**A crystal with the wanted electron–phonon coupling constant among crystals that contain tungsten**

Which of these 14 crystals that contain tungsten has an electron–phonon coupling constant of 0.346, within 0.020? I calculated the electron–phonon coupling constant one candidate at a time with PBEsol in the unnamed code. From earlier calculations, the Fermi velocity of each candidate is already known:

```json
[
  {"candidate": "Ti2NiW (P4/mmm)", "mean Fermi velocity (×10⁵ m/s)": 3.320},
  {"candidate": "CuW (P4/mmm)", "mean Fermi velocity (×10⁵ m/s)": 5.015},
  {"candidate": "TiWC2 (P-4m2)", "mean Fermi velocity (×10⁵ m/s)": 4.839},
  {"candidate": "WMo (P2_1/m)", "mean Fermi velocity (×10⁵ m/s)": 7.398},
  {"candidate": "AgW3 (Cu3Au type)", "mean Fermi velocity (×10⁵ m/s)": 6.330},
  {"candidate": "TaW2Mo (P4/mmm)", "mean Fermi velocity (×10⁵ m/s)": 7.887},
  {"candidate": "TaWMo2 (F-43m)", "mean Fermi velocity (×10⁵ m/s)": 7.455},
  {"candidate": "WMo3 (Immm)", "mean Fermi velocity (×10⁵ m/s)": 7.047},
  {"candidate": "TaWC2 (Pmm2)", "mean Fermi velocity (×10⁵ m/s)": 3.697},
  {"candidate": "Ru2WMo (P4/mmm)", "mean Fermi velocity (×10⁵ m/s)": 5.254},
  {"candidate": "TaNbW2 (Cmm2)", "mean Fermi velocity (×10⁵ m/s)": 5.931},
  {"candidate": "W2Mo (P-3m1)", "mean Fermi velocity (×10⁵ m/s)": 7.943},
  {"candidate": "NbWC2 (Imm2)", "mean Fermi velocity (×10⁵ m/s)": 3.410},
  {"candidate": "TaW3 (Cmmm)", "mean Fermi velocity (×10⁵ m/s)": 7.498}
]
```

Past results on crystals that contain tungsten point one way. A higher Fermi velocity usually comes with a smaller electron–phonon coupling constant, and that helps decide what to try.

Starting with W2Mo, the calculated electron–phonon coupling constant is 0.324. Too low. Going to a lower Fermi velocity, I picked TaW2Mo (7.887 ×10⁵ m/s), which gives 0.180. Against the rule of thumb, TaW2Mo moved away from the target. Fermi velocity is a guide, not the whole story. To raise the value, AgW3 is calculated (Fermi velocity 6.330 ×10⁵ m/s, lower): 0.453. A straight line through the last two results puts the target at a Fermi velocity of about 6.940 ×10⁵ m/s. Among the remaining candidates, WMo3 comes nearest, at 7.047 ×10⁵ m/s. It gives 0.381. A linear estimate from the two most recent results suggests a Fermi velocity of approximately 7.396 ×10⁵ m/s. The nearest remaining candidate is WMo, with 7.398 ×10⁵ m/s, which yields 0.340. This result fits, so this crystal is the answer and the search ends.